For ZnSiN2 (R3m) I look for the biaxial strain in the (11-20) plane at which the volume per atom comes to 10.437 Å³, within 0.040 Å³, using PBEsol calculations in Quantum ESPRESSO 7.5. Runs are possible at 0, +1.5, +3 and +4.5 %, and at no other settings.

I begin at +4.5 %, which gives 11.133 Å³.
So far the result is too high, and I know that stretching a crystal usually gives it more volume. That points me to +1.5 %. It gives 10.648 Å³.
Drawing a straight line through the last two results, I expect the target near +0.2 %. I take the closest available setting, 0 %, and get 10.429 Å³.
That meets the target 10.437 Å³ within the tolerance, and I stop.